A crystal with a given ionisation energy among films with (001) faces

The aim is to find, among 9 films with (001) faces, one with an ionisation energy of 8.8 eV ± 0.1 eV. Candidates are calculated one by one with PBE0@PBE in GPAW 26.7.0. The crystal structures were relaxed beforehand with r2SCAN. The band gap of each candidate is known from earlier calculations:

| candidate | crystal structure | film | band gap (eV) |
|---|---|---|---|
| HfO2(001) | rutile | 8.0 Å | 5.5 |
| BaSe(001) | rock salt | 10.0 Å | 3.6 |
| KSbS2(001) | C2/c | 5.8 Å | 2.9 |
| SiO2(001) | P4_12_12 | 5.3 Å | 6.1 |
| AgReO4(001) | I4_1/a | 5.8 Å | 4.5 |
| NaCl(001) | rock salt | 14.0 Å | 7.2 |
| ZnSi2SnO6(001) | C2/c | 5.1 Å | 6.0 |
| LiH(001) | rock salt | 22.1 Å | 3.9 |
| YNbO4(001) | P2/c | 5.3 Å | 6.8 |

Among films with (001) faces, earlier results link a larger band gap to a higher ionisation energy in most cases. We use this to choose.

First candidate: ZnSi2SnO6(001). Result: 7.9 eV. Too low. Next is YNbO4(001), whose band gap is larger at 6.8 eV. The result is 8.8 eV. This is the crystal sought. The search ends after two runs.